Using PET-OMAD-S in UPET 0.3.1, the elastic constant C11 is calculated for candidates from 12 crystals of three elements in turn until one lies within 10.0 GPa of 383.1 GPa. The volume per atom of each candidate is known from earlier calculations and is listed below.

| candidate | structure | volume per atom (Å³) |
|---|---|---|
| Na2CdPb | F-43m | 24.77 |
| Ga4In3Sb7 | R3m | 31.12 |
| GaInSe3 | P6_3/mmc | 24.59 |
| SrMgSi | P4/nmm | 25.07 |
| GaAlAs2 | P-4m2 | 22.84 |
| Ga2CuIr | Heusler | 13.57 |
| HfGeO4 | I4_1/a | 10.22 |
| MgCd2S3 | P3m1 | 23.99 |
| Li2InAs | P4/mmm | 17.16 |
| SiGe3S8 | R-3m | 18.31 |
| ZrAlC2 | P4/mmm | 11.50 |
| Ta2WN3 | P-6 | 11.03 |

The candidates are crystals of three elements. For such crystals of three elements, earlier results link a larger volume per atom with a lower elastic constant C11 in most cases. The choice relies on this link.

The search starts with Ga2CuIr, which gives 142.3 GPa. The result is too low, so the next candidate has a smaller volume per atom: HfGeO4, at 10.22 Å³. It gives 419.1 GPa. Fitting a straight line to the last two points gives a target volume per atom near 10.66 Å³. Ta2WN3, with 11.03 Å³, is the nearest candidate left and gives 493.1 GPa. Contrary to the expected trend, Ta2WN3 moved the value away from the target. The volume per atom is therefore not the only factor, and the search goes on. Since the value is above the target, a crystal with a larger volume per atom is chosen next. This is ZrAlC2 (11.50 Å³), which gives 384.8 GPa. The result matches the target of 383.1 GPa within the tolerance, so this crystal is the one sought.